# Finding the biaxial strain in the (100) plane that gives Hf6CN3 (Pm) a chosen density

I want to find the biaxial strain in the (100) plane at which Hf6CN3 (Pm) has a density of 13.66 g/cm³, within 0.03 g/cm³. For this I use r2SCAN in VASP. The runs I have available cover -1.5, -0.75, 0, +0.75 and +1.5 % and nothing in between.

Starting at 0 %, I find 13.37 g/cm³. The current result is too low. I use the fact that stretching a crystal usually lowers its density, so -0.75 % is the natural next step. It gives 13.52 g/cm³. If the value changed linearly, the target would be reached at about -1.45 %. The closest available setting is -1.5 %. It gives 13.68 g/cm³. That meets the target 13.66 g/cm³ within the tolerance, and I stop.